Calculations in VASP with PBEsol give the effective hole mass of one candidate at a time. The search covers 11 crystals of space group C2/m that contain sulfur. The target is 0.892 mₑ, within 0.030 mₑ. Each candidate has a known band gap. These values come from earlier calculations and are listed below.

\begin{tabular}{lr}
\hline
candidate & band gap (eV) \\
\hline
CdBiS2I & 1.504 \\
Ca6Si2SO & 0.569 \\
Li2YBiS4 & 1.948 \\
InAg7S4 & 0.566 \\
Ca2Mg4Te3S3 & 1.378 \\
Pb5Te4S & 0.481 \\
NaLi2Y3S6 & 1.941 \\
Na2LiY3S6 & 2.080 \\
La8TeSe2SO8 & 2.120 \\
BaW2S6 & 0.559 \\
Mg3Te2S & 0.346 \\
\hline
\end{tabular}

Among crystals of space group C2/m that contain sulfur, a larger band gap mostly goes with a larger effective hole mass. Earlier results show this. We use it to pick the next candidate. The search begins with Mg3Te2S. It gives 0.306 mₑ. The value is below the target. Next is NaLi2Y3S6, with a larger band gap of 1.941 eV. It gives 0.876 mₑ. It meets the tolerance. This crystal is the answer, found after two runs.